Searching crystals of space group F-43m that contain palladium for a chosen formation energy

The task is to find which of 13 crystals of space group F-43m that contain palladium has a formation energy of −0.6004 eV/atom, within 0.0200 eV/atom. We shall calculate the formation energy with PBE in VASP 6.6.1, taking one candidate after another.

Earlier calculations provide the following values of the volume per atom for the candidates.

```
candidate,volume per atom (Å³)
ZrPd5,16.61
LiMgHgPd,17.32
YZnAlPd,18.29
ZrHfAlPd,18.56
CoNi2Pd,12.31
ScPd5,16.73
TiPd5,16.10
TaPd5,15.97
HfPd5,16.46
Fe2Cu3Pd5B2,12.54
NiCuPdSn,14.78
CuPdPtSn,15.99
LuZnAlPd,17.52
```

Among crystals of space group F-43m that contain palladium, a larger volume per atom has mostly gone with a lower formation energy in earlier results, and this helps us decide what to try next.

We start with HfPd5, whose formation energy comes out as −0.3985 eV/atom. The result is above the target, so the next candidate should have a larger volume per atom. We choose YZnAlPd, with 18.29 Å³, and get −0.6137 eV/atom. That falls within the tolerance, so the search among the crystals is complete.